Task: among 10 gallium vacancies, find one with a defect formation energy of 2.112 eV, within 0.100 eV. The defect formation energy is calculated one candidate at a time with MACE-MPA-0+D3(BJ) in MACE. Candidates and their outward shift of the neighbours, from earlier calculations:

| candidate | crystal structure | defect | mean outward shift of neighbours (Å) |
|---|---|---|---|
| Ga4InSb5 | R3m | Ga vacancy (site 4 of 4), cell of 29 atoms | −0.50 |
| GaAs | zinc blende | Ga vacancy, cell of 31 atoms | −0.29 |
| GaInTe2 | P-6m2 | Ga vacancy, cell of 31 atoms | −0.50 |
| GaInSbP | Pmm2 | Ga vacancy, cell of 31 atoms | −0.30 |
| Ga2CS | R3m | Ga vacancy (4-fold site), cell of 27 atoms | 0.30 |
| Ga2InN3 | P6_3mc | Ga vacancy (site 1 of 2), cell of 35 atoms | 0.26 |
| Ga5InTe6 | Cm | Ga vacancy (site 5 of 5), cell of 35 atoms | −0.29 |
| Ga4TeSeS2 | – | Ga vacancy (next to 1 Ga, 2 S and 1 Se), sheet, cell of 31 atoms | −0.28 |
| NbGaSe2S2 | Pm | Ga vacancy, cell of 23 atoms | −0.22 |
| Ga6PN5 | Cm | Ga vacancy (site 2 of 6), cell of 23 atoms | 0.22 |

For gallium vacancies, a larger outward shift of the neighbours has mostly come with a higher defect formation energy in earlier results, and the choice uses this.

The Ga vacancy in Ga5InTe6 comes first, with a defect formation energy of 1.417 eV. To bring the value up, the next candidate has a larger outward shift of the neighbours: the Ga vacancy in Ga4TeSeS2 (−0.28 Å). It returns 2.131 eV. This is the crystal that was looked for.